## Search over uniaxial strain along z for a target band gap in Al2O3 (corundum)

The aim is to find the uniaxial strain along z for which Al2O3 (corundum) has a band gap of 5.78 eV, with a tolerance of 0.02 eV. Each run is a calculation with PBE in the unnamed plane-wave code. Results can be looked up for the settings 0, +0.75, +1.5, +2.25 and +3 %, but not for any intermediate setting.

A first calculation at 0 % yields 5.85 eV. The first run was made at an extreme setting, and the result was above the target. Only one side of the range is left to try. With +1.5 % the value is 5.66 eV. Drawing a straight line through the last two results, we expect the target at about +0.55 %. The run at +0.75 %, the nearest setting we can use, gives 5.77 eV. Since this is within the tolerance, the search is complete.